A screen of crystals that contain molybdenum by maximum zone-centre phonon frequency without LO shift

The goal was to find, among 13 crystals that contain molybdenum, a crystal with a maximum zone-centre phonon frequency without LO shift of 591.2 cm⁻¹, give or take 30.0 cm⁻¹. Candidates were calculated one by one with PET-OMAD-S in UPET.

The mean atomic mass was already known for every candidate, as the table below lists.

| candidate | mean atomic mass (u) |
|---|---|
| Ta5Mo (Cmmm) | 166.8 |
| GaMo6As (Pm-3) | 90.0 |
| TiRu6Mo (P4/mmm) | 93.8 |
| MoSiO5 (Amm2) | 29.1 |
| NbMo3N4 (P-3m1) | 54.6 |
| Mo2Si5C7 (R3m) | 29.7 |
| TiMo (CsCl type) | 71.9 |
| W2MoO9 (Cmmm) | 50.6 |
| Mo2SiC (P-6m2) | 58.0 |
| CaMgMo2N6 (Cm) | 34.0 |
| Hf2TiMoSi4 (Pmmm) | 76.6 |
| Zr2MoN3 (P-3m1) | 53.4 |
| ZrMoSnC (Pmm2) | 79.5 |

For crystals that contain molybdenum, earlier results suggested that a higher mean atomic mass usually meant a lower maximum zone-centre phonon frequency without LO shift, so the search followed that lead.

1. The search began with GaMo6As, which gave 279.9 cm⁻¹.
2. Since the value was below the target, NbMo3N4 was tried next, with a lower mean atomic mass of 54.6 u. The result was 611.8 cm⁻¹.

NbMo3N4 met the target with 611.8 cm⁻¹, after two runs.